## Adjusting biaxial strain in the (001) plane to reach a target in-plane stress for Fe3CoNi4Pd4 (Pmm2)

This section determines the biaxial strain in the (001) plane for which the in-plane stress of Fe3CoNi4Pd4 (Pmm2) is 3.7 GPa within 0.4 GPa. All runs use MACE-MPA-0 in MACE. Runs are available at -1.6, -0.8, +0.8 and +1.6 % and at no intermediate or further settings.

A first run at +0.8 % results in 1.9 GPa. Because more stretching needs more tensile stress, a value that is too low indicates which side to search. The next setting was +1.6 %, and the result was 3.5 GPa. This is sufficiently close to the target of 3.7 GPa, so the search ends after two runs.